The task is to find the biaxial strain in the (001) plane at which SrRuO3 (Imma) has an in-plane stress of −2.64 GPa, within 0.50 GPa, using CHGNet 0.3.0 calculations in the chgnet package. Not every setting is open to calculation. Runs can be carried out at -3, -1.5, +1.5 and +3 % only.

The first run, at +3 %, gives 5.04 GPa. The result so far is too high, and physics points the way: more stretching needs more tensile stress. Moving accordingly to +1.5 % gives 2.55 GPa. Drawing a straight line through the last two results points to roughly −1.6 %. The closest setting on offer, −1.5 %, yields −2.66 GPa. That is within the tolerance, so the search ends after three runs.

All the runs mentioned so far appear in the table below, listed in the order in which they were made.

```
strain (%)  in-plane stress (GPa)
3                            5.04
1.5                          2.55
−1.5                        −2.66
```